For InTe (rock salt), we want to find the pressure at which the Fermi velocity comes to 10.963 ×10⁵ m/s, within 0.050 ×10⁵ m/s. We answer this with calculations using PBEsol+D3 in GPAW. Before we look for an answer, keep in mind that calculations can only be run at a fixed set of settings, namely 0, 1, 2 and 4 GPa.

Our first calculation is at 2 GPa, and the result is 11.190 ×10⁵ m/s. This is too high. From one run alone we cannot tell which way to move, so a second run is made at 4 GPa. It gives 11.599 ×10⁵ m/s. A linear estimate from the last two runs puts the target at about 0.9 GPa. The nearest setting we can use is 1 GPa, which gives 10.954 ×10⁵ m/s. That result lies within the tolerance, and we can stop here. The search took three runs.